Which of 13 crystals of space group P6_3/mmc has a minimum direct gap of 0.8 eV, within 0.1 eV? To find out, the minimum direct gap is calculated with vdW-DF-cx in SIESTA 5.4.2 for one candidate at a time.

The table below lists the mean nearest-neighbour distance of each candidate, as known from earlier calculations.

| candidate | mean nearest-neighbour distance (Å) |
|---|---|
| Na3P | 2.90 |
| NaNbSe2 | 2.71 |
| MoTe2 | 2.74 |
| Na3Sb | 3.14 |
| MoS2 | 2.41 |
| InCuO2 | 1.93 |
| WSe2 | 2.56 |
| LiNbO2 | 2.12 |
| GaAgO2 | 2.04 |
| Li3P | 2.51 |
| K3P | 3.28 |
| GaCuO2 | 1.90 |
| ScN | 2.14 |

The search is guided by a trend seen in earlier results for crystals of space group P6_3/mmc, namely that those with a larger mean nearest-neighbour distance mostly have a smaller minimum direct gap. We begin with Na3P, whose minimum direct gap comes out at 0.5 eV. The result lies below the target, and we therefore turn to a crystal with a smaller mean nearest-neighbour distance: NaNbSe2, whose mean nearest-neighbour distance is 2.71 Å. It gives 1.3 eV. From a straight line through the two latest results, the target should be near a mean nearest-neighbour distance of 2.83 Å. The nearest candidate left is MoTe2, at 2.74 Å, with a result of 1.0 eV. At this point the search has come up empty. Read through the rule that steered the search, the results so far suggest that the crystal we want should have a mean nearest-neighbour distance between 2.74 Å and 2.90 Å. None of the candidates we have not yet tried has a value in that window. Of all the crystals computed, MoTe2 came closest, at 1.0 eV.